Which biaxial strain in the (100) plane gives GaAlN2 (Pmn2_1) a minimum direct gap of 3.227 eV, within 0.030 eV? Calculations with PW91 in GPAW settle this. The crystal structures used here are relaxed beforehand with PBEsol. The workflow accepts only -3, -1.5, 0, +1.5 and +3 % as settings, so the answer has to come from this list.

Starting at 0 %, we obtain 3.040 eV. This is too low, and one run does not show which way to go, so we try -3 % next. It gives 3.288 eV. We take -1.5 % next, as the target lies between the values at -3 % and 0 %. This run gives 3.222 eV. With this result inside the tolerance, the search is complete.

The table gives the full list of runs in the order in which they were made.

```
strain (%),minimum direct gap (eV)
0,3.040
-3,3.288
-1.5,3.222
```